Goal: an effective hole mass of 0.660 mₑ, with a tolerance of 0.010 mₑ. Candidates: 12 crystals of space group Cm. Method: GLLB-SC in GPAW 26.7.0, one crystal per run. These calculations used structures already relaxed with PBEsol. The band gap of every candidate is known from earlier calculations and listed below.

```
candidate	band gap (eV)
Zn3CdHgTe5	1.21
MgZnSe2	3.31
AlGa5P6	2.61
Mg3ZnCd2Te6	2.39
Ge2SnC3	2.39
GaAlN2	4.66
Si5SnC6	1.88
Al3GaSb3As	1.05
HgPb5Te5S	1.28
Cd6SeS5	2.18
Al4Sb3As	1.66
Cd6Te5Se	1.29
```

Earlier results for crystals of space group Cm show that a larger band gap mostly goes with a larger effective hole mass. This guides the choice. To begin, MgZnSe2 was calculated. It gives 0.465 mₑ. The last result is below the target, so the search moves to a larger band gap. GaAlN2, with 4.66 eV, gives 0.660 mₑ. With this result, the crystal sought is identified.